# Searching among films that contain gallium for a given band gap

Using PBEsol in VASP, we calculate the band gap of 10 films that contain gallium one at a time until one reaches 0.6 eV, within 0.1 eV.

From earlier calculations, the mean nearest-neighbour distance of each candidate is already known, and the values are listed below.

| candidate | crystal structure | film | mean nearest-neighbour distance (Å) |
|---|---|---|---|
| GaP(10-10) | – | 10 Å, P at the surface | 2.3112 |
| GaAlN2(100) | Pmn2_1 | 9.4 Å | 1.8606 |
| Al2GaSb3(010) | Imm2 | 19.6 Å | 2.6559 |
| Ga2In3P5(100) | I-4m2 | 8.0 Å | 2.4302 |
| AlGaO3(100) | C2/m | 5.9 Å | 1.8120 |
| GaInSb2(11-20) | P3m1 | 4.5 Å | 2.6490 |
| GaIn3Te4(100) | I-42m | 8.3 Å | 2.8414 |
| AlGaAsN(11-20) | P3m1 | 3.5 Å | 1.9555 |
| Al2GaInSb4(11-20) | R3m | 4.4 Å | 2.6443 |
| Ga2SbAs(11-20) | R3m | 6.3 Å | 2.4992 |

Since earlier results for films that contain gallium show that a larger mean nearest-neighbour distance mostly comes with a smaller band gap, we choose the next candidate with this in mind.

GaIn3Te4(100) is calculated first, and its band gap is 0.4 eV. The value is too low. A smaller mean nearest-neighbour distance should help, so we take Al2GaSb3(010), whose mean nearest-neighbour distance is 2.6559 Å, and obtain 0.6 eV. We have therefore found the crystal in question and can stop here.